The question was which of 9 point defects in crystals that contain aluminium had a defect formation energy of 4.43 eV, within 0.20 eV. We calculated the defect formation energy one candidate at a time, with r2SCAN in GPAW. Earlier calculations had already given us the outward shift of the neighbours of all the candidates. They are listed here.

```
candidate   crystal structure                                                       defect  mean outward shift of neighbours (Å)
Al3As2P                 I-4m2                                  P vacancy, cell of 29 atoms                                 -0.16
MgAlB4                   Immm                                 Al vacancy, cell of 23 atoms                                  0.01
AlGa2As3                 Imm2                          Al-on-Ga antisite, cell of 30 atoms                                  0.00
AlGaCu           half-Heusler                                 Cu vacancy, cell of 23 atoms                                 -0.06
NaAlI4                   Pnma                                 Na vacancy, cell of 23 atoms                                  0.00
Al2Ru                  I4/mmm                                 Al vacancy, cell of 26 atoms                                 -0.02
Al2GaSbAs2               P3m1  Ga-on-Al antisite (next to 1 As and 3 Sb), cell of 24 atoms                                 -0.01
Al2GaAs3                 P3m1                  As vacancy (next to 4 Al), cell of 23 atoms                                 -0.18
AlF3                ReO3 type                                  F vacancy, cell of 31 atoms                                 -0.03
```

Among point defects in crystals that contain aluminium, earlier results showed a larger outward shift of the neighbours mostly going with a lower defect formation energy, and that guided which candidate we picked.

First up was the Cu vacancy in AlGaCu. Its defect formation energy was 1.30 eV.

With the result below the target, we chose the As vacancy in Al2GaAs3, which had a smaller outward shift of the neighbours at -0.18 Å, and got 4.37 eV.

This was the crystal we wanted, so we stopped there.